### Adjustment of share of As replaced by P to a target mean nearest-neighbour distance in AlAs (zinc blende)

We determine the share of As replaced by P for which the mean nearest-neighbour distance of AlAs (zinc blende) comes to 2.3730 Å, within 0.0040 Å, by a sequence of calculations with LDA in SIESTA. At settings other than 0, 25, 50, 75 and 100 %, no runs could be done.

A first run is made at 100 %. It gives 2.3579 Å. The value from the first run is too low, and that run used the extreme setting. Accordingly, the search continues on the one remaining side with 50 %, which gives 2.3883 Å. By a linear estimate based on the last two runs, the target lies at about 75 %. The next run is therefore at 75 %, with the result 2.3731 Å. Since this value satisfies the tolerance, the search terminates after three runs.

The runs described above are listed below in the order in which they were carried out.

| share replaced (%) | mean nearest-neighbour distance (Å) |
|---|---|
| 100 | 2.3579 |
| 50 | 2.3883 |
| 75 | 2.3731 |